**Searching crystals that contain aluminium for a target formation energy**

PBEsol calculations in the unnamed code, one candidate at a time, are used to find which of 10 crystals that contain aluminium has a formation energy of -3.232 eV/atom to within 0.080 eV/atom. Earlier calculations give the volume per atom of each candidate:

```
candidate           volume per atom (Å³)
AlRu (WC type)                    13.719
AlIn5N6 (P31m)                    14.500
NbAl2Co8Ag (P3m1)                 11.959
Sc2Al2InN5 (C2/m)                 10.356
LaScAl2O6 (P4/nbm)                10.132
ScAlBi2O6 (R3)                    12.983
Zn2Al7 (P-31m)                    15.833
Al3NiRh2 (P-3m1)                  12.777
Al2GaInSbN3 (P1)                  15.455
Al2PCl (R-3m)                     18.874
```

The choice of candidates follows a trend seen earlier for crystals that contain aluminium. Those with a larger volume per atom mostly have a higher formation energy.

The first candidate is Al3NiRh2. Its formation energy comes out as -0.902 eV/atom. The result is too high. Moving to a smaller volume per atom, LaScAl2O6 at 10.132 Å³ gives -3.249 eV/atom. This crystal meets the target within the tolerance. The search stops here.